## Finding the share of P replaced by As that gives Be2SiGeP4 (I-4) the wanted band gap

For Be2SiGeP4 (I-4), I look for the share of P replaced by As that brings the band gap to 0.67 eV, with a tolerance of 0.01 eV. Each run is a PBEsol calculation in GPAW with local orbitals. All structures come from an earlier relaxation with r2SCAN. I can only run the calculation at the following settings: 0, 25, 50, 75 and 100 %.

A run at 75 % comes first, and it yields 0.63 eV. That is too low, and a single run does not tell me which way to go, so I make a second run at 50 %. It gives 0.67 eV. With this I have reached 0.67 eV within the tolerance, after two runs in all.